# Finding the share of Ge replaced by C at which Si3Ge4Sn (Cm) has the desired mean nearest-neighbour distance

For Si3Ge4Sn (Cm), the share of Ge replaced by C is sought at which the mean nearest-neighbour distance equals 2.25 Å to within 0.03 Å. The calculations use GFN1-xTB in tblite. Only the settings 0, 25, 50, 75 and 100 % are available for runs.

At 100 %, the first calculation yields 1.83 Å. Since the first run was made at an extreme setting and returned a value that was too low, the search can continue in one direction only. The next run used 50 % and gave 2.11 Å. By a linear estimate from the last two runs, the target lies near 25 %. The closest available setting, 25 %, gives 2.26 Å. Since this is within the tolerance, the search is closed, having taken three runs in total.